One at a time, 10 crystals that contain phosphorus are examined with PET-MAD-S 1.6 in UPET 0.3.1 to find a crystal whose mean nearest-neighbour distance comes to 2.5552 Å, within 0.0100 Å.

The candidates are listed below together with their mean atomic mass, which is known beforehand.

| candidate | structure | mean atomic mass (u) |
|---|---|---|
| MgCdPF | P-6m2 | 46.67 |
| Ga4In2Sb4AsP | P3m1 | 91.79 |
| TaNb5P6 | Cm | 69.28 |
| Zn3AsP | Cmme | 60.41 |
| Al5GaP6 | Cm | 32.54 |
| Ga6Sb4AsP | Cm | 84.27 |
| Al3P2N | Imm2 | 26.15 |
| Zr2As3PS12 | Pm | 45.72 |
| AlGa6P7 | R3m | 47.30 |
| Nb4P3C | Pmmm | 59.57 |

The choice of candidates is guided by a trend seen in earlier results for crystals that contain phosphorus, in which a higher mean atomic mass is mostly accompanied by a larger mean nearest-neighbour distance. The search starts with Al3P2N, which gives 2.0721 Å. Too low, then. Moving to a higher mean atomic mass leads to Ga4In2Sb4AsP (91.79 u), for which the calculation returns 2.5617 Å. That matches the target of 2.5552 Å, so this crystal is the one being looked for.